# Search among crystals that contain copper by volume per atom

Which of 10 crystals that contain copper has a volume per atom of 13.52 Å³, within 0.40 Å³, is determined by calculating the volume per atom for one candidate at a time with PET-OMat-S+D3(BJ) in UPET. The mean atomic mass is already known for each candidate and is listed below.

```
candidate,mean atomic mass (u)
Cu2S (antifluorite),53
GaCuS2 (I-42d),49
CuSnH12N2O6 (P-1),14
CuIrF8 (Imm2),41
In4CuAgAs2Te4 (C222),108
Cu2O (Pn-3m),48
SrCu2B2O6 (I4/mcm),30
Cu2ZnSnSe4 (I-4),78
Al3CuP2Se2 (P-4m2),46
TaCu3Se3S (R3m),80
```

Earlier results for crystals that contain copper show that those with a higher mean atomic mass mostly have a larger volume per atom. For crystals that contain copper, this is used to guide the choice.

Calculation of the first candidate, Cu2O, yields 12.65 Å³. As the last value lies below the target, Cu2S, with a higher mean atomic mass of 53 u, follows. It yields 13.63 Å³. This is the crystal that was looked for. The search is concluded after two runs.